**Picking out one of the crystals of space group Pc by its mean nearest-neighbour distance**

Out of 13 crystals of space group Pc, which one has a mean nearest-neighbour distance of 2.528 Å, within 0.030 Å? We calculate mean nearest-neighbour distance one candidate at a time with PBE in VASP.

Here's the mean atomic mass of each candidate, which we already know:

| candidate | mean atomic mass (u) |
|---|---|
| ZrHfS4 | 66.33 |
| Mg2GeSnN4 | 37.00 |
| ZrSnS4 | 56.36 |
| FeCo2Ni2Ru | 65.36 |
| CoNi2Cu4Ir | 77.84 |
| HfCd2SiN4 | 60.93 |
| GaAgSeS | 72.16 |
| ScNbO4 | 33.64 |
| AlGaIn2P4 | 56.28 |
| ZrWTe4 | 130.91 |
| CsRbI8 | 123.36 |
| ZrHfO4 | 55.62 |
| ZrHfSe4 | 97.60 |

Looking at earlier results for crystals of space group Pc, we see that a higher mean atomic mass usually comes with a larger mean nearest-neighbour distance. That tells us where to look. Our first calculation is for ZrWTe4, and it gives 2.775 Å. Too high. Next is ZrHfSe4, whose mean atomic mass is lower at 97.60 u, and it gives 2.656 Å. From a straight line through the last two results, the target sits at about 61.77 u in mean atomic mass. Nearest of the remaining candidates is HfCd2SiN4 (60.93 u), which gives 1.961 Å. Too low. Next is CoNi2Cu4Ir, whose mean atomic mass is higher at 77.84 u, and it gives 2.522 Å. That matches the target of 2.528 Å within the tolerance, so this crystal is the one we wanted.